This search looks for a crystal with a band gap of 2.6 eV, within 0.1 eV, among 8 crystals that contain sulfur. Each candidate in turn gets an HSE06@PBE calculation in GPAW. All calculations use structures relaxed beforehand with r2SCAN.

Below, each candidate appears with its known mean atomic mass.

```
candidate      structure  mean atomic mass (u)
La6Ag2SiGeS14         P3                  66.6
Cd3Se2S               R3                  87.9
SiGeS4               I-4                  38.2
Pb8Te6SeS            P-1                 158.4
MgPbSeS            P-6m2                  85.6
ZnAlGaS4             I-4                  41.5
CdS            NiAs type                  72.2
Y2GaInS6           P-6m2                  55.5
```

The choice follows a trend in earlier results for crystals that contain sulfur: where the mean atomic mass is higher, the band gap is mostly smaller.

First, we calculate La6Ag2SiGeS14 and obtain 3.1 eV.

Since the value is too high, the next choice is MgPbSeS, with a higher mean atomic mass of 85.6 u. The calculation returns 1.2 eV.

The last two results suggest, by a linear estimate, a mean atomic mass of about 71.6 u, so the next candidate is CdS (72.2 u). Its result is 1.5 eV.

No untried candidate has mean atomic mass between 66.6 u and 72.2 u, which is where the results and the search rule place the wanted crystal. The search therefore ends here. The closest value comes from La6Ag2SiGeS14, with 3.1 eV.